We calculate the effective electron mass of 10 crystals that contain oxygen with vdW-DF2 in SIESTA, one candidate at a time, until one comes within 0.08 mₑ of 1.88 mₑ. The structures used here were relaxed beforehand with r2SCAN.

The table below lists the minimum direct gap of each candidate, taken from earlier calculations.

| candidate | structure | minimum direct gap (eV) |
|---|---|---|
| Ba3ZrSn2O9 | P4/mmm | 1.66 |
| Sc2TaNbO8 | P2 | 3.60 |
| HfGeO4 | Cmmm | 1.52 |
| KNaNb2O6 | R3 | 2.37 |
| La2TaNbO8 | P2 | 3.66 |
| LaBi3O8 | Cm | 1.21 |
| K2NbSbO6 | Amm2 | 1.48 |
| Mg3Zn4CdO8 | Pm | 1.71 |
| Sc2TaVO8 | I-4 | 2.52 |
| NaSbO3 | Cmcm | 0.99 |

Earlier results for crystals that contain oxygen show that those with a larger minimum direct gap mostly have a larger effective electron mass. This guides which candidate to try next. We start with Ba3ZrSn2O9, which gives 0.24 mₑ. That is too low, so we move to a crystal with a larger minimum direct gap: Sc2TaNbO8, at 3.60 eV. It gives 1.89 mₑ. This is the crystal we were looking for, and the search ends here.